In this exercise we ask at which biaxial strain in the (001) plane the volume per atom of GeSnO4 (Cmmm) reaches 11.343 Å³, within 0.020 Å³. We answer it with PBE+D3(BJ) calculations in VASP. For this exercise, a calculation can be done at 0, +1, +2 and +3 %, but not in between or beyond these values.

Our first try is at +1 %, and it comes out at 11.190 Å³. With the result too low, we use a piece of physics: stretching a crystal usually gives it more volume. That puts the next setting at +3 %, and the calculation gives 11.501 Å³.

From the last two results, a straight line suggests about +2.0 %. So we try +2 %, the nearest available setting. The result is 11.343 Å³. That is within the tolerance of the target, so no further runs are needed.